I wanted the biaxial strain in the (001) plane at which CsCdF3 (cubic perovskite) has a density of 5.201 g/cm³, to within 0.010 g/cm³. To find it, I ran SevenNet-0 in SevenNet. I have -2, -1, 0, +1 and +2 % to choose from when setting up runs, and nothing in between.

Starting at 0 %, I get 5.267 g/cm³.

The result so far is too high. Since stretching a crystal usually lowers its density, I moved to +2 %, which gives 5.134 g/cm³.

The linear estimate from the last two points is about +1.0 %. I ran the closest available setting, +1 %, and got 5.200 g/cm³.

This meets the target of 5.201 g/cm³ within the tolerance, and I stopped after three runs.

Here are all the runs described above, in the order I made them.

```
strain (%)  density (g/cm³)
0                     5.267
2                     5.134
1                     5.200
```